The aim is to find which of 11 crystals of space group Pm-3m has a net spin moment per atom of 0.385 μB within 0.070 μB. Calculations with r2SCAN in VASP 6.6.1 treat the candidates one after the other. Before computing these values, we optimize the structures with PBE.

The following table collects the density of states near the Fermi level of each candidate as obtained in earlier calculations.

```
candidate  DOS within 0.2 eV of the Fermi level (states/eV per atom)
ZnFe3N                                                          0.67
Mn3ZnN                                                          0.47
Co4N                                                            0.98
Mn3GaP                                                          0.31
ZnCo3N                                                          0.52
Co3SnC                                                          0.38
Mn3GaN                                                          0.59
Mn3GaC                                                          0.58
Ni4N                                                            1.41
Gd3AlC                                                          0.41
ZnFe3C                                                          0.77
```

The choice of candidates follows a trend seen in earlier results for crystals of space group Pm-3m. In these, a higher density of states near the Fermi level usually comes with a smaller net spin moment per atom.

ZnFe3C comes first, with a calculated net spin moment per atom of 1.361 μB. The value exceeds the target. We therefore choose Co4N, whose density of states near the Fermi level is higher at 0.98 states/eV per atom, and obtain 1.354 μB. To bring the value down, we move to Ni4N, which has a higher density of states near the Fermi level (1.41 states/eV per atom). Its result is 0.407 μB. The value matches the target of 0.385 μB within the tolerance, so this crystal ends the search after three runs.